The aim was to find the thickness of a film with (010) faces at which the density of states near the Fermi level of Ni2SiGe (P2_1/m) reached 0.608 states/eV per atom within 0.010 states/eV per atom. This was determined from PBEsol calculations in Quantum ESPRESSO. The grid of settings comprised 3.4, 5.1, 6.8 and 8.5 Å only.

Starting at 8.5 Å, we obtained 0.418 states/eV per atom. The starting run was made at the end of the available range, and its value was too low. Only settings on one side were left, and 5.1 Å was tried next. It gave 0.462 states/eV per atom.

Proceeding further in the same direction, to 3.4 Å, gave 0.614 states/eV per atom. This was within the tolerance, and the search ended.